In this part we want to find the strain along [001] under uniaxial stress at which the mean nearest-neighbour distance of VNi3 (I4/mmm) reaches 2.481 Å, within 0.001 Å. To answer this we ran calculations with PET-OMat-S in UPET. Only the settings -0.5, 0, +0.5 and +1 % were possible for the runs.

We started at 0 % and got 2.485 Å. Since this is too high and we do not yet know which way the value changes, we also ran +1 %, which gives 2.477 Å. Following a straight line through the two latest points, the target should be at roughly +0.50 %. At +0.5 %, the closest setting available, we get 2.481 Å. This meets the target of 2.481 Å within the tolerance, which ends the search.